## Finding the biaxial strain in the (001) plane that gives Zn3HgS4 (P-4m2) a chosen strain normal to the plane

Suppose we need the strain normal to the plane of Zn3HgS4 (P-4m2) to be 2.17 %, within 0.30 %. We find the biaxial strain in the (001) plane that achieves this by calculating with PBEsol in the unnamed plane-wave code at one setting after another. Only a fixed set of settings is available for the runs, namely -2.4, -1.2, +1.2 and +2.4 %.

We begin at +1.2 % and obtain -1.54 %. The result so far is too low. Since a crystal that is stretched in a plane usually gets thinner across it, the next setting should lie on the side that corrects this, so we ran -2.4 %, which gave 2.99 %. Drawing a straight line through the last two results, we expect the target near -1.7 %. We take the closest setting we can, -1.2 %, and get 1.51 %. No available setting gives a result within the tolerance. The neighbouring settings -2.4 % and -1.2 % bracket the target of 2.17 %, yet both miss it. Of the two, -1.2 % comes closest, at 1.51 %. Interpolating linearly between them, we would expect the target near -1.7 %.

To see the runs side by side, the table below gives each of them in the order it was carried out.

```
strain (%)  normal strain (%)
1.2                     -1.54
-2.4                     2.99
-1.2                     1.51
```